For HfWO5 (Pmn2_1), the question is which pressure yields a minimum direct gap of 3.26 eV, within 0.01 eV. The answer is sought through PBE0@PBE calculations performed with GPAW. The geometries were not optimised in these runs but taken from relaxations performed with PBE. Calculations are available only at the following settings: 0, 2.5, 5 and 10 GPa.

A first calculation is made at 5 GPa, with the result 3.17 eV. A second run is needed to find the direction, the first value being too low. It is made at 2.5 GPa and gives 3.22 eV. A straight line through the last two runs reaches the target at about 0.5 GPa. The nearest available setting, 0 GPa, gives 3.26 eV. The value is sufficiently close to the target of 3.26 eV, and the search is complete after three runs.